**Screening elemental crystals for a target shear modulus**

Task: find which of 9 elemental crystals has a shear modulus of 30.32 GPa, within 2.00 GPa. The shear modulus is calculated for one candidate at a time with LDA in CP2K 2026.2. From earlier calculations, the candidates have the following values of mean nearest-neighbour distance:

| candidate | structure | mean nearest-neighbour distance (Å) |
|---|---|---|
| As | Cmce | 2.471 |
| Te | Cmmm | 3.154 |
| Si | I4/mmm | 2.320 |
| Si | R-3 | 2.341 |
| Ge | Pm-3m | 2.643 |
| Si | C2/m | 2.317 |
| Se | Pbam | 2.636 |
| Si | Pm-3m | 2.498 |
| As | bcc | 2.852 |

Among elemental crystals, earlier results show that a larger mean nearest-neighbour distance mostly goes with a lower shear modulus. This guides the choice of candidates. First, Si (I4/mmm) is calculated. Its shear modulus is 47.82 GPa. Too high. A candidate with a larger mean nearest-neighbour distance is next, Se (2.636 Å), which gives 19.30 GPa. The last two results give a linear estimate of about 2.514 Å for the mean nearest-neighbour distance, so Si (Pm-3m), at 2.498 Å, is next. It gives 30.26 GPa. With this crystal the target 30.32 GPa is met, and the search ends after three runs.